**Matching a wanted minimum direct gap across crystals that contain nitrogen**

We search 17 crystals that contain nitrogen for a minimum direct gap of 0.85 eV, allowing 0.10 eV. One candidate at a time is calculated with PBE in GPAW. The structures used here come from an earlier relaxation with PBEsol.

The mean atomic mass of each candidate is already known and is listed below.

```
candidate     structure  mean atomic mass (u)
YSc2In3N6          C2/m                  50.6
CaSi6N8            Imm2                  21.4
HfSi2N4              Cc                  41.5
MgZnSi2N4          P2_1                  25.2
AlN         zinc blende                  20.5
Na2NbNO6            R32                  24.9
YSc2GaN4             Cm                  38.1
Sc2InN3            C2/m                  41.1
Ga4InBN6           P3m1                  40.7
Al7InN8          P4/mmm                  26.0
ZrSiGeN4             Cm                  35.4
YAlN2            P4/mmm                  36.0
Sc3AlIn2N6         P3m1                  39.6
Sb4N3F3            C2/m                  58.6
Sc2AlGaN4          Pmmm                  30.3
Li3N             P6/mmm                   8.7
Y3GaN4             P3m1                  49.1
```

Guide for the search: in earlier results for crystals that contain nitrogen, a higher mean atomic mass mostly came with a smaller minimum direct gap.

The first candidate is ZrSiGeN4, with a minimum direct gap of 0.30 eV. This is too low, so the next candidate has a lower mean atomic mass: Sc2AlGaN4, at 30.3 u. It gives 0.83 eV. This is the crystal sought. It was found after two runs.